The task is to find the biaxial strain in the (0001) plane that brings the in-plane stress of Cr4AlGaC2 (P-6m2) to 1.873 GPa, within 0.400 GPa. Calculations with PET-MAD-S 1.6 in UPET 0.3.1 answer it. We restrict the search to -1, -0.5, +0.5 and +1 %, since the setup allows runs at these settings only.

The first run, at -1 %, gives -4.477 GPa.
The last run leaves the value too low. It is known that more stretching needs more tensile stress. Accordingly, the next run takes +0.5 %, giving 2.010 GPa.
With 2.010 GPa at +0.5 %, we reach the target after two runs.